This part of the data set looks for a crystal among 12 crystals of space group P2_1/m whose band gap is 1.43 eV, to within 0.10 eV. Candidates are calculated one after the other with r2SCAN+D3(BJ) in GPAW 26.7.0.

The following table lists the candidates together with their mean atomic masses, which were available beforehand.

| candidate | mean atomic mass (u) |
|---|---|
| SnH9C3I | 21 |
| TiSe3 | 71 |
| PtWTe4 | 148 |
| TiTe3 | 108 |
| PbH9C3I | 27 |
| Ti2Te3Se | 93 |
| SnSeS | 77 |
| ReMoTe4 | 132 |
| Hg2SeS | 128 |
| Sb4Te3S3 | 97 |
| MoTe2 | 117 |
| ZrS3 | 47 |

Earlier results for crystals of space group P2_1/m show that those with a higher mean atomic mass mostly have a smaller band gap, and this guided the choice of candidates. The search begins with Ti2Te3Se, and the calculation gives 0.00 eV. Since the value lies below the target, the search moves to a lower mean atomic mass and takes ZrS3 (47 u), which yields 1.46 eV. That result matches the target of 1.43 eV, so this crystal is the one that was sought.